Here we have 10 films with (110) faces that contain nitrogen. We want one whose density of states near the Fermi level is 0.47 states/eV per atom, give or take 0.03 states/eV per atom. The runs use PBEsol in VASP, one candidate at a time.

The mean nearest-neighbour distance of every candidate is known from earlier calculations. Here they are.

| candidate | crystal structure | film | mean nearest-neighbour distance (Å) |
|---|---|---|---|
| Ta2N(110) | I4_1/amd | 4.6 Å | 2.02 |
| CrN(110) | rock salt | 4.3 Å | 1.98 |
| YSc2N3(110) | I4/mmm | 9.3 Å | 2.21 |
| Ti2CN(110) | P4/mmm | 4.2 Å | 2.06 |
| Nb2CN(110) | P4/mmm | 4.4 Å | 2.16 |
| ZrHfNbN3(110) | I4mm | 8.9 Å | 2.17 |
| V2N(110) | I4_1/amd | 5.6 Å | 1.89 |
| HfTiCN(110) | P4/mmm | 6.7 Å | 2.14 |
| Hf3C2N(110) | I4/mmm | 6.9 Å | 2.23 |
| InB2N3(110) | – | 8 Å, In at the surface | 1.66 |

Among films with (110) faces that contain nitrogen, a larger mean nearest-neighbour distance mostly goes with a lower density of states near the Fermi level. Earlier results show this. It guides our choice. We begin with HfTiCN(110) and obtain 0.27 states/eV per atom. This lies below the target. So we move to a smaller mean nearest-neighbour distance. Ta2N(110) has 2.02 Å and gives 0.82 states/eV per atom. A linear estimate through the two most recent results gives a mean nearest-neighbour distance of about 2.10 Å. Of the candidates still available, Ti2CN(110) lies nearest at 2.06 Å, and its result is 0.38 states/eV per atom. This search finds no crystal. The results so far suggest a mean nearest-neighbour distance between 2.02 Å and 2.06 Å. The rule of the search suggests the same. But no candidate left to try lies in that range. Of all results, Ti2CN(110) came closest, at 0.38 states/eV per atom.